**Adjusting biaxial strain in the (001) plane to set the volume per atom of ZrO2 (I4_1/amd)**

Calculations with PBEsol in Quantum ESPRESSO 7.5 were used to find the biaxial strain in the (001) plane at which the volume per atom of ZrO2 (I4_1/amd) came to 14.36 Å³, to within 0.02 Å³. Runs were available for -1.5, 0, +1.5 and +3 %, and only for these.

The run at -1.5 % came first and yielded 14.05 Å³. The result up to this point was too low, and stretching a crystal usually gives it more volume. The search accordingly moved to 0 %, where the value was 14.20 Å³. Taking a straight line through the previous two runs, the target lay at about +1.6 %. +1.5 % was the nearest setting available and gave 14.35 Å³. The search ended here, since the result was within the tolerance.